Finding the strain along [110] under uniaxial stress that gives Zn6SeS5 (P-4m2) a set volume per atom

For Zn6SeS5 (P-4m2), the strain along [110] under uniaxial stress that gives a volume per atom of 20.603 Å³, within 0.010 Å³, is sought with Stillinger-Weber calculations in LAMMPS. The search is limited to runs at 0, +1.5, +3 and +4.5 %.

At 0 %, the result is 20.328 Å³. So far the result is too low, and stretching a crystal usually gives it more volume. The search therefore moves to +3 %: 20.507 Å³. A linear estimate from the last two runs puts the target near +4.6 %. The closest setting, +4.5 %, yields 20.605 Å³. That meets the target: at +4.5 %, the result is 20.605 Å³, against 20.603 Å³, after three runs.

The runs above, in sequence:

```
strain (%),volume per atom (Å³)
0,20.328
3,20.507
4.5,20.605
```